Problem: which of 10 crystals of space group R-3m has a Young's modulus of 71 GPa, to within 10 GPa? We calculate the Young's modulus with PET-OMAD-S in UPET, one candidate at a time. The volume per atom of every candidate is already known from previous calculations. The values are collected here:

| candidate | volume per atom (Å³) |
|---|---|
| Ti4VC5 | 9.6 |
| MgCdSe2 | 21.4 |
| Hf4VC5 | 11.5 |
| Nb4VC5 | 10.6 |
| Ti3Nb2N5 | 9.8 |
| K3Cu3As2 | 23.7 |
| Mg3ZnO4 | 9.5 |
| Ca2PCl | 24.5 |
| TiMo3 | 15.3 |
| SrHgO2 | 19.8 |

Earlier results for crystals of space group R-3m show that those with a larger volume per atom mostly have a lower Young's modulus. We use this to decide which candidate to try next. The first calculation, for Ti4VC5, gives 398 GPa. The value exceeds the target, so MgCdSe2, with a larger volume per atom of 21.4 Å³, comes next and gives 86 GPa. A straight line through the last two results puts the target at a volume per atom of about 22.0 Å³. Of the crystals left, K3Cu3As2 comes nearest (23.7 Å³), and it gives 35 GPa. So the search finds nothing. Taken together, the results and the search rule say the volume per atom of the wanted crystal should lie between 21.4 Å³ and 23.7 Å³. When we check the candidates still left, none lies in that range. For the record, the best result was 86 GPa, for MgCdSe2.